### Determination of the pressure at which AuSn (NiAs type) attains a target lattice parameter a

The pressure at which the lattice parameter a of AuSn (NiAs type) reaches 4.310 Å, within 0.002 Å, was sought by calculations at the PBEsol level with VASP. Runs are available at 0, 0.5, 1, 1.5 and 2 GPa only.

A first calculation was made at 0 GPa, yielding 4.336 Å. A value that is too high has been obtained up to this point. Since pressure usually shortens the lattice parameters, the setting 0.5 GPa is selected next, and the result is 4.327 Å. The last two results, joined by a straight line, place the target at about 1.44 GPa. At 1.5 GPa, the nearest setting available, 4.310 Å was obtained. The target of 4.310 Å is thus met within the tolerance, and the search is ended after three runs.